Which biaxial strain in the (110) plane gives ZrHfNbN3 (I4mm) an in-plane stress of -7.5 GPa, within 1.0 GPa? Runs with r2SCAN in VASP are used to find it. Runs are available only at -2, -1, +1 and +2 %.

The search starts at -2 %. The result is -14.9 GPa. The last result was too low. The next setting was chosen on the side indicated by a known effect. That effect is that more stretching needs more tensile stress. With -1 %, the value is -7.0 GPa. This value lies close enough to the target of -7.5 GPa. The search is complete.